# Searching among oxygen-doped crystals for a particular change in volume per atom

Which of 11 oxygen-doped crystals has a change in volume per atom of 1.77 %, within 0.10 %? I calculated the change in volume per atom with PBEsol in VASP, one candidate at a time.

Here is the distance to the site's neighbours of each candidate, as found in earlier calculations.

```
candidate  crystal structure                                                               defect  mean distance to neighbours (Å)
GaInAsN                 P3m1  O-doped, +2.4% biaxial strain in the (0001) plane, cell of 36 atoms                            2.312
Hf4BC3                 Pm-3m                                            O-doped, cell of 32 atoms                            2.311
Cr2N                   P-31m                                            O-doped, cell of 27 atoms                            1.918
GaAlN2                    Pm                                            O-doped, cell of 24 atoms                            2.151
Al2InN3               P6_3mc                                            O-doped, cell of 36 atoms                            2.083
Zr2Hf2N3                 R3m                                            O-doped, cell of 28 atoms                            2.289
HfNbN2                 P-6m2                                            O-doped, cell of 36 atoms                            2.260
TaFeB                  P-62m                                            O-doped, cell of 27 atoms                            2.119
BaSrI2F2              P2_1/m                                            O-doped, cell of 24 atoms                            2.654
Sn3N4                   P31c                                            O-doped, cell of 28 atoms                            2.086
Co2B                  I4/mcm                                            O-doped, cell of 24 atoms                            2.176
```

For oxygen-doped crystals, earlier results show a clear tendency: a larger distance to the site's neighbours mostly comes with a smaller change in volume per atom. I let this guide the choice.

The first candidate is O-doped BaSrI2F2, and its change in volume per atom comes out as −1.03 %. Falling short of the target, I turned to a crystal with a smaller distance to the site's neighbours, O-doped GaAlN2 at 2.151 Å. It gives 2.26 %. Drawing a straight line through the last two results, I expect the target near a distance to the site's neighbours of 2.226 Å. The closest candidate left is O-doped HfNbN2, at 2.260 Å, which gives 0.14 %. The linear estimate from the last two results is a distance to the site's neighbours of about 2.176 Å. O-doped Co2B, with 2.176 Å, is nearest among those left and gives 1.71 %. That meets the target of 1.77 %, so this crystal is the one.